We search 8 crystals that contain silicon for an electron–phonon coupling constant of 0.25, allowing 0.01. The electron–phonon coupling constant of each candidate is computed separately with PBEsol in the unnamed plane-wave code.

Earlier calculations give the density of states at the Fermi level of each candidate:

```
candidate          DOS at the Fermi level (states/eV per atom)
CoPtSiGe (Pmn2_1)                                         0.18
ZrTaSi2 (R-3m)                                            0.62
TaSiGe (I4mm)                                             0.28
TaSiC2 (P6_3mc)                                           0.35
CoSi2 (fluorite)                                          0.34
MoSi2 (I4/mmm)                                            0.08
YAl2Si2 (P-3m1)                                           0.32
PdPtSiGe (Pmn2_1)                                         0.29
```

For crystals that contain silicon, earlier results link a higher density of states at the Fermi level to a larger electron–phonon coupling constant in most cases. Candidates are picked with this in mind. The first result, for ZrTaSi2, is 0.81. Too high. The next choice is CoPtSiGe, whose density of states at the Fermi level of 0.18 states/eV per atom is lower, and its result is 0.25. This crystal falls within the tolerance and is therefore the match. The search took two runs.